Candidates are drawn from 13 crystals that contain niobium, and for each in turn the density of states near the Fermi level is calculated with optB88-vdW in CP2K 2026.2. The aim is a value of 0.80 states/eV per atom, within 0.02 states/eV per atom. Each candidate's mean atomic mass, known beforehand, is given in the table below.

```
candidate          mean atomic mass (u)
NbAu2 (I4/mmm)                    162.3
Nb3W2Mo (P3m1)                    123.7
Ti2NbMoC4 (R3m)                    41.6
NbSeS (R3m)                        68.0
TiNbN2 (P-6m2)                     42.2
HfNbSiC (R3m)                      77.9
NbCrAlC (P-6m2)                    46.0
Nb2Mo3 (I4/mmm)                    94.7
HfTiNbN3 (P3m1)                    60.2
NbC (P6_3/mmc)                     52.5
Nb2Si2C3 (I4/mmm)                  39.7
NbSi3C4 (P3m1)                     28.2
NbS (NiAs type)                    62.5
```

For crystals that contain niobium, earlier calculations indicate that the density of states near the Fermi level is mostly higher where the mean atomic mass is higher. The selection of candidates follows this trend.

Ti2NbMoC4 is taken first. Its density of states near the Fermi level is 0.40 states/eV per atom. The value lies below the target, so Nb2Mo3, whose mean atomic mass of 94.7 u is higher, is calculated next, giving 0.55 states/eV per atom. The result falls short of the target. The next candidate is therefore NbAu2, whose mean atomic mass is higher at 162.3 u, and it yields 0.80 states/eV per atom. The result falls within the tolerance of the target, so this is the crystal being sought.